## Pressure as a control parameter for the volume per atom of Ba2Na2H3F3 (P-4m2)

Calculations with PBEsol+D3(BJ) in SIESTA are used to locate the pressure at which Ba2Na2H3F3 (P-4m2) has a volume per atom of 13.62 Å³, within 0.10 Å³. Calculations are available only at 0, 3, 6 and 12 GPa.

A first calculation at 6 GPa yields 12.99 Å³. It is known that pressure lowers the volume per atom. Given a result that is too low, the search continued with 3 GPa, which gave 13.57 Å³. With this result inside the tolerance, the search is complete.